Which of 13 crystals of space group P6_3mc has a volume per atom of 32.6 Å³, within 0.8 Å³, is settled here by calculating the candidates one after another with AM05 in SIESTA.

The following table gives the known mean atomic mass of every candidate.

| candidate | mean atomic mass (u) |
|---|---|
| KMgAs | 46.1 |
| CuS | 47.8 |
| MgS | 28.2 |
| KZnAs | 59.8 |
| ZnS | 48.7 |
| CdS | 72.2 |
| ZnPbTe2 | 131.9 |
| SnC | 65.4 |
| KHgAs | 104.9 |
| SiC | 20.0 |
| MgCd2Te3 | 105.3 |
| MgCd2Se3 | 81.0 |
| Ga3PN2 | 44.7 |

Among crystals of space group P6_3mc, a higher mean atomic mass has mostly gone with a larger volume per atom in earlier results, and the choice of candidates follows this. A first calculation for CuS yields 17.1 Å³. To bring the value up, the next candidate is MgCd2Te3, whose mean atomic mass is higher at 105.3 u. The result is 35.0 Å³. According to a linear estimate from the last two results, the target lies at a mean atomic mass of about 97.6 u. Among those left, KHgAs is nearest (104.9 u) and gives 32.9 Å³. Here the tolerance is met, and this crystal is the one that was looked for.